Calculations with PBEsol (unnamed code) are used to find the biaxial strain in the (001) plane that brings the band gap of ZrSiO4 (I4_1/amd) to 4.693 eV, within 0.010 eV. Calculations are available only at the following settings: -1, 0, +1 and +2 %.

The first run, at -1 %, gives 4.780 eV. With the first result, obtained at the end of the range, exceeding the target, the remaining candidates all lie on one side. +1 % follows and yields 4.606 eV.

From a straight line through the last two runs, the target lies at about 0.0 %. The run at 0 %, the closest available setting, gives 4.697 eV. With this result inside the tolerance, the search concludes after three runs.